The electron affinity of WMoTe2S2 (single layer) as a function of biaxial strain in its plane

At which biaxial strain in its plane does the electron affinity of WMoTe2S2 (single layer) reach 4.400 eV, within 0.020 eV? I answer this question with calculations using LDA in Quantum ESPRESSO. I did not relax the structures with the method used for the properties but beforehand, with r2SCAN. Calculations are available only at the following settings: 0, +1, +2 and +3 %.

A first calculation at 0 % yields 4.112 eV. I began at one end of the range of settings, and the result there was too low. All remaining candidates lie on the opposite side, so the second run uses +2 %. It gives 4.387 eV. With this result inside the tolerance, no further runs are needed. The search took two runs.